Searching crystals that contain lead for a target volume per atom

Using r2SCAN in the unnamed code, we look through 12 crystals that contain lead one by one for a volume per atom of 16.0 Å³, within 0.8 Å³.

The following table lists the candidates together with their mean atomic mass, known beforehand.

```
candidate    structure  mean atomic mass (u)
CdPbSeS         P4/mmm                107.66
Pb2SeS          P4/mmm                131.36
Sn3Pb3Te5S        Pmmm                137.32
Ti12TlSnPb2      P-6m2                 81.99
PbF2              Pnma                 81.73
Li2PbSb2O7      I4/mmm                 48.05
BaCu4Pb3Te8       I4mm                127.12
Pb2TeSe           Pmmn                155.24
LiRePb2O6        Fm-3m                 70.35
CoPb2           I4/mcm                157.78
Ba2PbBiO6         C2/m                 78.68
MgCdPb2P4          I-4                 84.38
```

In earlier work on crystals that contain lead, the volume per atom has generally been larger where the mean atomic mass is higher, so we pick candidates with that in mind.

Starting with Pb2TeSe, the result is 32.2 Å³. Since the value is too high, a crystal with a lower mean atomic mass comes next. That is Ba2PbBiO6, at 78.68 u, and it yields 16.2 Å³. This crystal is the one sought, which ends the search after two runs.